Question: which of 11 crystals that contain antimony has a volume per atom of 28.37 Å³, within 0.60 Å³? The volume per atom is calculated with r2SCAN in GPAW 26.7.0, one candidate at a time. Candidates and their known mean atomic mass:

\begin{tabular}{lr}
\hline
candidate & mean atomic mass (u) \\
\hline
CaCuSb (P6\_3/mmc) & 75.1 \\
Sn2Sb2Se5 (Cm) & 97.3 \\
YMg2SbC (P4/mmm) & 54.3 \\
WMoSbAsP2 (Cm) & 89.7 \\
Ga4Sb3As (Cm) & 89.9 \\
Ga5Sb4As (Cm) & 91.1 \\
InSb (zinc blende) & 118.3 \\
CdSiSbN (P3m1) & 69.1 \\
Al3SbAsP (P3m1) & 51.4 \\
Cs2AgSbI6 (Fm-3m) & 125.7 \\
Al4SbAs2P (Amm2) & 51.3 \\
\hline
\end{tabular}

Among crystals that contain antimony, earlier results link the two properties. When the mean atomic mass is higher, the volume per atom is mostly larger. The choice follows this.

The first candidate is Cs2AgSbI6. Its volume per atom comes out at 43.72 Å³.

The last result is too high. So a crystal with a lower mean atomic mass is next: CaCuSb, with 75.1 u. It gives 23.42 Å³.

A straight line through the last two results puts the target at a mean atomic mass of about 87.4 u. Of the candidates left, WMoSbAsP2 comes nearest, at 89.7 u. It gives 17.14 Å³.

The result for WMoSbAsP2 moved away from the target. This goes against the rule of thumb. So the mean atomic mass is not all that counts. The search goes on. Since the result is too low, the next candidate has a higher mean atomic mass. This is InSb, with 118.3 u. Its result: 35.00 Å³.

Since the result is too high, the next candidate has a lower mean atomic mass. This is Sn2Sb2Se5, with 97.3 u. Its result: 28.74 Å³.

The tolerance is met, so this is the crystal we wanted.